Calculations with PBE, performed in SIESTA 5.4.2, are used to determine the strain along [1-100] under uniaxial stress at which InAs (wurtzite) attains a mean nearest-neighbour distance of 2.6973 Å, within 0.0010 Å. The admissible settings for a run are limited to -2, -1, 0, +1 and +2 %.

The initial run is made at 0 % and gives 2.6937 Å. At this stage the result was too low. It is known that stretching a crystal usually moves its atoms apart. Accordingly, the search moved to +2 %, where the calculated value was 2.6999 Å. The straight line through the two most recent points crosses the target at about +1.2 %. A run at +1 %, the nearest available setting, gives 2.6967 Å. This satisfies the tolerance. In total the search comprised three runs.

The runs described above are listed in the following table in the order in which they were carried out.

| strain (%) | mean nearest-neighbour distance (Å) |
|---|---|
| 0 | 2.6937 |
| 2 | 2.6999 |
| 1 | 2.6967 |